The 10 candidates are crystals of four elements, and the aim is a mean nearest-neighbour distance of 2.0727 Å within 0.0200 Å. Calculations use PBEsol in VASP 6.6.1, one candidate per run. The candidates, with their known mean atomic mass:

| candidate | mean atomic mass (u) |
|---|---|
| CaHfCu7Hg3 (Pm) | 105.4 |
| Mg2InCuSe4 (Cm) | 67.9 |
| Ti3TaNb2C6 (P2/m) | 48.5 |
| Cr2Mo2CN3 (P3m1) | 43.7 |
| TiNbWC3 (P3m1) | 60.1 |
| CoPtSiGe (Pmc2_1) | 88.7 |
| Ca2MgHgPd (Imm2) | 82.3 |
| GaInSbP (P4mm) | 84.3 |
| Lu6ZnPbC2 (P4/mmm) | 134.6 |
| CaLiAlF6 (P-31c) | 20.9 |

Previous results for crystals of four elements indicate that a higher mean atomic mass mostly comes with a larger mean nearest-neighbour distance. Candidates were chosen with this in mind. GaInSbP is calculated first. Its mean nearest-neighbour distance comes out as 2.5923 Å. Since the last value exceeds the target, a candidate with a lower mean atomic mass is chosen. CaLiAlF6 (20.9 u) gives 1.8880 Å. A linear estimate from the last two results places the target near a mean atomic mass of 37.5 u. The closest remaining candidate, Cr2Mo2CN3 at 43.7 u, gives 2.0707 Å. The crystal sought has been found.